Question: for which strain along [001] under uniaxial stress is the mean nearest-neighbour distance of Ba3Ti2SnO9 (Amm2) equal to 2.147 Å, within 0.001 Å? I settle it with calculations at the SevenNet-l3i5 level in SevenNet. Runs are only possible at 0, +0.8, +1.6 and +2.4 %.

I start at +0.8 %, which gives 2.157 Å. Too high. I need a second run to see which way to move, and at +1.6 % I obtain 2.152 Å.

A linear estimate from the last two runs puts the target at about +2.40 %. I use the nearest setting, +2.4 %, and obtain 2.147 Å. That is close enough to the target of 2.147 Å, and I stop.

Here is the full list of runs, kept in the order I ran them.

```
strain (%)  mean nearest-neighbour distance (Å)
0.8                                       2.157
1.6                                       2.152
2.4                                       2.147
```